# The share of S replaced by Se at which Li3SbS3 (R-3) attains a prescribed lattice parameter a

This section determines, by calculation with PET-OMat-S in UPET, the share of S replaced by Se that gives Li3SbS3 (R-3) a lattice parameter a of 7.3599 Å to within 0.0200 Å. At settings other than 0, 16.7, 50, 83.3 and 100 %, no runs could be done.

The calculation at 100 % serves as a starting point and gives 7.4790 Å. Since the search began at an end of the range and the result there is too high, only one side of the range is left to examine. The calculation at 50 % gives 7.3101 Å.

Between 50 % and 100 % the result passes the target. A run at the intermediate setting 83.3 % gives 7.4244 Å. Between the adjacent settings 50 % and 83.3 % the result passes the target of 7.3599 Å without either value lying within the tolerance. The nearest result is that of 50 %, 7.3101 Å. Interpolating linearly, the target would be reached at about 65 %.

For reference, the complete sequence of runs is given below.

| share replaced (%) | a (Å) |
|---|---|
| 100 | 7.4790 |
| 50 | 7.3101 |
| 83.3 | 7.4244 |